### Screening of crystals of two elements for a given bulk modulus

The aim was to find which of 8 crystals of two elements has a bulk modulus of 52.5 GPa, within 6.0 GPa. Candidates were calculated one after another using PBE+D3 in VASP.

For each candidate, the formation energy has been calculated previously. The values are collected below.

```json
[
  {"candidate": "SiC", "structure": "wurtzite", "formation energy (eV/atom)": -0.285},
  {"candidate": "ZnSe", "structure": "NiAs type", "formation energy (eV/atom)": -0.410},
  {"candidate": "SiC", "structure": "zinc blende", "formation energy (eV/atom)": -0.288},
  {"candidate": "MgTe", "structure": "rock salt", "formation energy (eV/atom)": -0.856},
  {"candidate": "Mg3P2", "structure": "P-3m1", "formation energy (eV/atom)": -0.709},
  {"candidate": "SiC", "structure": "P6_3mc", "formation energy (eV/atom)": -0.289},
  {"candidate": "ZnSe", "structure": "zinc blende", "formation energy (eV/atom)": -0.704},
  {"candidate": "BP", "structure": "zinc blende", "formation energy (eV/atom)": -0.463}
]
```

The search is guided by a trend seen in earlier results for crystals of two elements. In these, a higher formation energy is mostly accompanied by a higher bulk modulus.

We started with Mg3P2, which gave 65.8 GPa. The value was too high. The next candidate, MgTe, has a lower formation energy of -0.856 eV/atom, and it gave 50.3 GPa. It is therefore the crystal that was looked for. The search required two runs.